Among 12 crystals that contain platinum, a crystal with a maximum atomic spin moment within 0.02 μB of 1.31 μB is sought. Each candidate is calculated in turn with PBE+D3(BJ), using VASP. The following table gives each candidate with its volume per atom, taken from earlier calculations.

```
candidate   structure  volume per atom (Å³)
VPt2S6           C2/m                17.393
VPtSn2S8           P2                20.046
VPtSe4          P-3m1                20.028
HfVPtTe6         P3m1                26.016
VPt2Se6         P-3m1                20.033
VPt2Se6          C2/m                20.038
VPtSe4           C2/m                19.988
VPtSe4           P2/m                20.036
Pt3ReSe2S6       P2/m                18.181
VPt3Se8         P-3m1                20.007
VPt2Te2Se4      P-3m1                21.609
VPt2Te6          C2/m                24.617
```

Since earlier results for crystals that contain platinum mostly pair a larger volume per atom with a larger maximum atomic spin moment, the candidates are chosen accordingly. Starting with VPt2Se6 (P-3m1), the result is 1.50 μB. This is too high, so a crystal with a smaller volume per atom is next: Pt3ReSe2S6, with a volume per atom of 18.181 Å³. It gives 1.24 μB. The value is too low, so we turn to VPtSe4 (C2/m), whose volume per atom is larger at 19.988 Å³. Its result is 1.31 μB. The crystal matches the target value 1.31 μB within the tolerance, which ends the search.